**HfO2 (P2_1/c): setting the in-plane stress with the biaxial strain in the (001) plane**

At what biaxial strain in the (001) plane does the in-plane stress of HfO2 (P2_1/c) come to 3.89 GPa, within 0.80 GPa? Calculations with PBE in Quantum ESPRESSO 7.5 answer this. The available settings are limited to -2, -1, +1 and +2 %.

At −1 %, the first calculation yields −4.06 GPa. Our current value is too low, and more stretching needs more tensile stress. The search therefore moves to +2 %, which gives 7.53 GPa. A straight line through the last two runs reaches the target at about +1.1 %. The nearest setting available is +1 %, which gives 3.88 GPa. The result is close enough to the target, so we are done after three runs.